Calculations with MACE, using MACE-MPA-0, are performed candidate by candidate in order to find which of 15 crystals that contain oxygen has a longitudinal speed of sound of 5.710 km/s, within 0.100 km/s.

For each candidate, the mean atomic mass is available beforehand, as shown below.

```
candidate    structure  mean atomic mass (u)
LaLuO3        P6_3/mmc                  72.4
TaNbO4            Cmmm                  56.3
YAl6InO12           P1                  27.9
Mg4ZnO5           Immm                  24.3
Li2TaSbO6          R-3                  41.3
Hf2GeSnO8         Cmmm                  56.4
HfTaO4            Cmmm                  70.6
Li2VBiO6          P4/m                  37.0
MgCu5O6           P3m1                  36.5
LaV2AgO6        P4/mmm                  44.5
TaNbAl2O8           Cm                  38.0
Sr2HfPbO6         C2/m                  65.7
AlCo4SiO8        F-43m                  29.9
Y3Sc2In3O12         R3                  44.7
LaNO4         I4_1/amd                  36.2
```

The choice is guided by earlier results for crystals that contain oxygen, in which the longitudinal speed of sound is mostly lower where the mean atomic mass is higher.

First in line is Li2TaSbO6, with a calculated longitudinal speed of sound of 6.481 km/s. Being too high, the result points towards a higher mean atomic mass. The choice falls on TaNbO4 (56.3 u), which gives 6.442 km/s. The next candidate, HfTaO4, has a higher mean atomic mass, namely 70.6 u, since the last result was too high. Its value is 5.699 km/s. The target of 5.710 km/s is matched to within the tolerance, and the search among the crystals stops here.